Crystals that contain hydrogen: a search by static permittivity

Which of 10 crystals that contain hydrogen has a static permittivity of 5.26, within 0.40? I calculate the static permittivity with PBEsol in VASP, one candidate at a time.

Earlier calculations give the minimum direct gap for each candidate, as listed here.

```
candidate          structure  minimum direct gap (eV)
Na2HCl                  R-3m                    3.981
LiSrH3      cubic perovskite                    2.649
Zn2FeH6                Fm-3m                    2.035
Mg2OsH6                Fm-3m                    3.238
KPH2SeO3                  Cm                    3.927
ScHO2                 Pmn2_1                    4.469
CaH12Br2O6              P321                    4.152
SrCaH4                Pmc2_1                    3.593
Na2BH4ClO4            P4/nmm                    4.638
AlH3                    R-3c                    2.537
```

I choose the candidates using a trend from earlier results: among crystals that contain hydrogen, the static permittivity is mostly lower where the minimum direct gap is larger.

For Na2HCl, the first candidate, I get a static permittivity of 8.90.

Since the value is too high, I move to CaH12Br2O6, whose minimum direct gap is larger at 4.152 eV. The result is 7.83.

A straight line through the last two results puts the target at a minimum direct gap of about 4.563 eV. Of the candidates left, Na2BH4ClO4 comes nearest (4.638 eV), and it gives 5.10.

This is the crystal I was after, which ends the search.